### Matching a wanted density within a set of crystals that contain oxygen

Here we have 9 crystals that contain oxygen. We want one whose density is 4.074 g/cm³, give or take 0.100 g/cm³. The runs use PBE+D3(BJ) in the unnamed plane-wave code, one candidate at a time. Each candidate's mean atomic mass is known in advance. It is listed below.

```
candidate  structure  mean atomic mass (u)
ZnPb3O4         I4mm                    94
In2CdSiO4      P-3m1                    54
TaBiSe2O2       P3m1                    97
YBiS2O        P4/nmm                    76
HfWSi2O8        C2/m                    46
Sc2O3           Fdd2                    28
ZnO         wurtzite                    41
Sb2O3           Fdd2                    58
Co5SbO12        C2/m                    34
```

Earlier results for crystals that contain oxygen show a pattern. Those with a higher mean atomic mass mostly have a higher density. We use this to choose the next candidate.

The search begins with Co5SbO12, which gives 5.304 g/cm³. This is too high. So we pick a crystal with a lower mean atomic mass: Sc2O3, with 28 u. It gives 4.141 g/cm³. This is the crystal we want. It took two runs to find it.